We now ask at which share of Ga replaced by Al the band gap of GaN (wurtzite) reaches 1.93 eV, to within 0.10 eV, and we answer this with calculations using PBE in VASP. We should keep in mind that runs are possible only at 0, 12.5, 62.5, 75 and 100 %.

At 62.5 %, the first calculation gives a value of 3.11 eV. Since the result is too high and one point does not reveal the direction, we try 75 % next and obtain 3.39 eV. If we draw a straight line through the last two results, it meets the target at roughly 10 %. We therefore run at 12.5 %, the closest setting available, and obtain 1.98 eV. At 12.5 % we have 1.98 eV, close enough to 1.93 eV, and the search is complete after three runs.